Band gap of ZnO (rock salt) as a function of pressure

The question is which pressure brings the band gap of ZnO (rock salt) to 2.55 eV, with a tolerance of 0.02 eV. It is answered with G0W0@PBE calculations in ABINIT. The calculations use geometries relaxed earlier with PBEsol. Only the following settings can be computed: 0, 3, 6 and 12 GPa.

The first run, at 3 GPa, gives 2.26 eV. Since the result is too low and the direction of change is unknown from one point, a run at 0 GPa is added. It yields 2.15 eV. The linear estimate from the last two runs is about 10.9 GPa. The closest setting that can be run is 12 GPa, and it gives 2.56 eV. This run is within the tolerance. No further settings are tried.